Problem: find the thickness of a film with (010) faces for which the calculated mean nearest-neighbour distance of VW2Si4Ge2 (Fmmm) lies within 0.0030 Å of 2.5851 Å. Method: PBE, in VASP 6.6.1. Only the following settings are available for runs: 4, 8, 12 and 15.9 Å.

We begin at 4 Å and obtain 2.5225 Å. An initial calculation at the limit of the range gave a value below the target. Only settings in one direction are therefore left, and 12 Å follows with 2.5745 Å. The last step went the right way but not far enough, so we go further, to 15.9 Å. This gives 2.5836 Å. The value falls within the tolerance, so no further runs are needed. In all, the search took three runs.